Which of these 11 films with (001) faces reaches a net spin moment per atom of 0.25 μB, to within 0.04 μB? Candidates were calculated one by one, WC in GPAW. Before these calculations, all crystal structures were relaxed with PBEsol.

The density of states near the Fermi level of each candidate is known from earlier calculations:

| candidate | crystal structure | film | DOS within 0.2 eV of the Fermi level (states/eV per atom) |
|---|---|---|---|
| Co3CuPd(001) | – | 8 Å, Cu at the surface | 1.121 |
| AlCo2Cu(001) | – | 8 Å, Al at the surface | 1.026 |
| Co3AgPd(001) | – | 8 Å, Ag at the surface | 1.096 |
| Co3Pd2(001) | – | 8 Å, Pd at the surface | 1.156 |
| Co(001) | fcc | 5.2 Å | 1.452 |
| V4GaS8(001) | F-43m | 14.4 Å | 0.562 |
| AlInCo4Cu2(001) | – | 8 Å, In at the surface | 0.976 |
| Fe2Si(001) | I4/mmm | 8.8 Å | 1.006 |
| MnSi(001) | P2_13 | 4.5 Å | 0.628 |
| FeB(001) | Pnma | 7.9 Å | 0.676 |
| CoNi2H3(001) | – | 11 Å, Co at the surface | 0.713 |

Earlier results for films with (001) faces show that those with a higher density of states near the Fermi level mostly have a larger net spin moment per atom. That guides the choice here.

The calculated net spin moment per atom of Fe2Si(001), the first candidate, is 1.01 μB.

Above target, so the next candidate has a lower density of states near the Fermi level: V4GaS8(001) at 0.562 states/eV per atom. It gives 0.25 μB.

That is close enough to 0.25 μB to be within the tolerance, so this crystal is the one sought.